## Finding the biaxial strain in the (0001) plane that gives SiO2 (P6_222) a target volume per atom

For SiO2 (P6_222), find the biaxial strain in the (0001) plane that gives a volume per atom of 14.385 Å³, to within 0.008 Å³. You compute each setting with Tersoff in LAMMPS. For this task, you pick your runs from 0, +0.5, +1 and +1.5 % and from nothing else.

At 0 %, the first calculation yields 14.283 Å³. So far the result is too low. We know that stretching a crystal usually gives it more volume. This tells us which side to search, and the next run uses +0.5 %, which gives 14.335 Å³. A linear estimate from the last two runs points to about +0.98 %. You take the closest setting, +1 %, and get 14.386 Å³. The value is within the tolerance, and the search ends after three runs.